Goal: an in-plane stress of 5.86 GPa for TiNbN2 (P4/mmm), within 1.00 GPa, by adjusting the biaxial strain in the (001) plane. All runs use PBEsol in VASP. The workflow only runs at a fixed set of settings, so I can choose among -1.5, -0.75, +0.75 and +1.5 % and no other values.

Starting at −0.75 %, I get −5.56 GPa. The value so far is too low. Since more stretching needs more tensile stress, I moved to +1.5 %, which gave 10.58 GPa. A straight line through the last two runs reaches the target at about +0.84 %. The nearest available setting is +0.75 %, which gives 5.39 GPa. The search is complete after three runs, as the result falls within the tolerance.